Finding the strain along [001] under uniaxial stress that gives AlGaInAs3 (Cm) a target volume per atom

The goal is the strain along [001] under uniaxial stress that brings the volume per atom of AlGaInAs3 (Cm) to 25.69 Å³, within 0.01 Å³. We calculate with SevenNet-l3i5 in SevenNet. Runs exist only at the following settings: -1, -0.5, 0, +0.5 and +1 %.

The first run, at 0 %, gives 25.61 Å³. So far the result is too low. Because stretching a crystal usually gives it more volume, the next run uses +1 % and obtains 25.69 Å³. This value falls within the tolerance of the target, so the search ends here after two runs.